Tuning the density of ZrTi9Ge6 (Amm2) by pressure

At which pressure does ZrTi9Ge6 (Amm2) have a density of 6.22 g/cm³, to within 0.02 g/cm³? We address this with PBEsol calculations in GPAW. The set of possible settings was limited to 0, 3, 6 and 9 GPa.

The starting point is 9 GPa. It gives 6.57 g/cm³.
The value obtained so far is too high. Since pressure raises the density, the search moves to 3 GPa. This run gives 6.34 g/cm³.
By a linear estimate, the target lies at roughly -0.1 GPa. The run is made at 0 GPa, the nearest available setting. It returns 6.21 g/cm³.
The tolerance is met, and the search stops after three runs.